Finding the pressure at which TiSi2 (Fddd) reaches a target lattice parameter a

Question: at which pressure does the lattice parameter a of TiSi2 (Fddd) reach 4.721 Å, within 0.004 Å? Calculations with PET-OMat-S in UPET 0.3.1 answer it. Runs are possible only at 0, 2.5, 5 and 7.5 GPa.

A run at 0 GPa opens the search with 4.805 Å. The current result is too high. It is known that pressure usually shortens the lattice parameters. This points to 2.5 GPa, which gives 4.774 Å.

The linear estimate from the last two runs is about 6.8 GPa. We run at 7.5 GPa, the closest available setting, and get 4.719 Å. This meets the target of 4.721 Å within the tolerance, and the search stops.